Calculations with PET-MAD-S 1.6 in UPET are used to find the share of Sr replaced by Ba at which Sr3CdSiGe4 (Cm) has a mean nearest-neighbour distance of 2.8355 Å. A deviation of up to 0.0030 Å is accepted. Only 0, 33.3, 66.7 and 100 % are possible as settings for the runs.

The search starts at 66.7 %. The result is 2.8213 Å.

The value is too low. With only one run the direction is unknown, so the next run is at 100 %. It gives 2.8336 Å.

This is within the tolerance. The search is complete.